A search of crystals that contain germanium for a specified maximum atomic spin moment

We sought, among 14 crystals that contain germanium, a crystal with a maximum atomic spin moment of 3.6 μB to within 0.3 μB. Candidates were calculated one after another with LDA using FLEUR. The crystal structures had previously been relaxed with PBEsol.

For each candidate, the density of states near the Fermi level is already available from earlier calculations and is given in the table below.

\begin{tabular}{lr}
\hline
candidate & DOS within 0.2 eV of the Fermi level (states/eV per atom) \\
\hline
MnCoMo2Ge2 (P3m1) & 0.689 \\
GdAgGe (P-62m) & 0.180 \\
VAl2Ge (P4/mmm) & 0.774 \\
TaRu2Ge (P4/mmm) & 0.977 \\
MnCoGe (P6\_3/mmc) & 0.857 \\
MnNiAgGe (F-43m) & 0.494 \\
Mn2ZnCoGe2 (P-6m2) & 0.653 \\
Mn2CoNiGe2 (P-6m2) & 0.845 \\
MnCoAgGe (F-43m) & 0.819 \\
CrGe (P2\_13) & 1.219 \\
Mn2CoGe (F-43m) & 0.876 \\
Mn2CoRuGe2 (P-6m2) & 0.742 \\
MnAgPtGe (F-43m) & 0.390 \\
GdRu2Ge2 (I4/mmm) & 0.598 \\
\hline
\end{tabular}

For crystals that contain germanium, earlier results indicate that the maximum atomic spin moment is mostly smaller where the density of states near the Fermi level is higher. The search made use of this relation.

For Mn2CoNiGe2, the first candidate, the calculation yields 2.3 μB. Since the result is too low, Mn2ZnCoGe2, whose density of states near the Fermi level is lower at 0.653 states/eV per atom, was calculated next, giving 2.3 μB. To raise the result, we selected a crystal with a lower density of states near the Fermi level: MnNiAgGe, at 0.494 states/eV per atom. Its calculation yields 3.5 μB. As this value matches the target within the tolerance, the search ends with this crystal, after three runs in total.